**Tuning the maximum zone-centre phonon frequency without LO shift of AlN (wurtzite) by biaxial strain in the (0001) plane**

The target is a maximum zone-centre phonon frequency without LO shift of 689.11 cm⁻¹ for AlN (wurtzite), with a tolerance of 1.00 cm⁻¹. The setting varied is biaxial strain in the (0001) plane, and each point is calculated with PBEsol in VASP 6.6.1. Only 0, +1.2, +2.4 and +3.6 % can be used as settings for the runs.

The first run, at 0 %, gives 715.28 cm⁻¹. Since the first run, at the extreme setting, came out too high, the search can only move in one direction. +2.4 % comes next and gives 697.23 cm⁻¹. A straight line through the last two runs reaches the target at about +3.5 %. The nearest available setting is +3.6 %, which gives 689.71 cm⁻¹. That matches the target of 689.11 cm⁻¹ within the tolerance, and the search stops here.